Biaxial strain in the (0001) plane and the density of states near the Fermi level of FePd (NiAs type)

The target was a density of states near the Fermi level of 0.797 states/eV per atom, within 0.007 states/eV per atom, for FePd (NiAs type), to be reached by choosing the biaxial strain in the (0001) plane. The calculations were done with PBEsol in GPAW. The settings open to the runs were limited to -2, -1, 0, +1 and +2 %.

At 0 %, the first result was 0.763 states/eV per atom. The value fell short of the target, and one run alone gave no direction. A run at +1 % followed and gave 0.796 states/eV per atom. The run at +1 % gave 0.796 states/eV per atom, close enough to 0.797 states/eV per atom, so no further runs were made. The search took two runs.